This search looked among 13 crystals of three elements for one with a minimum direct gap of 5.522 eV, within 0.200 eV. Candidates were calculated one after another using G0W0@PBE in VASP 6.6.1. The structures used here had first been relaxed with PBE+D3(BJ). Each candidate's mean atomic mass was known beforehand, as listed here.

```
candidate        mean atomic mass (u)
PtSn2S6 (P-3m1)                    69
W2TeSe3 (P3m1)                    122
LiHO (Cmcm)                         8
SnSeS (C2/m)                       77
Mg2AsBr (R3m)                      51
Sb3AsSe3 (R3m)                     97
LiGaBr4 (Cmmm)                     66
ScAlO3 (P3m1)                      24
LaScTe3 (P3m1)                    113
Sn2SeS3 (Cm)                       69
CrTeO6 (Pm)                        34
Hf4SeS7 (P3m1)                     85
Sc2Te2Se (R3m)                     85
```

Among crystals of three elements, a higher mean atomic mass mostly went with a smaller minimum direct gap in earlier results, and the search made use of this.

The search started from Sb3AsSe3, which gave 1.745 eV. To raise the value, a lower mean atomic mass was needed. CrTeO6, with a mean atomic mass of 34 u, came next and gave 2.858 eV. The result was below the target, and the next candidate was chosen with a lower mean atomic mass. This was LiHO (8 u), which gave 6.877 eV. A linear estimate from the last two results placed the target near a mean atomic mass of 17 u. The closest remaining candidate was ScAlO3, at 24 u, which gave 5.429 eV. With this, the crystal matching 5.522 eV had been found, after four runs.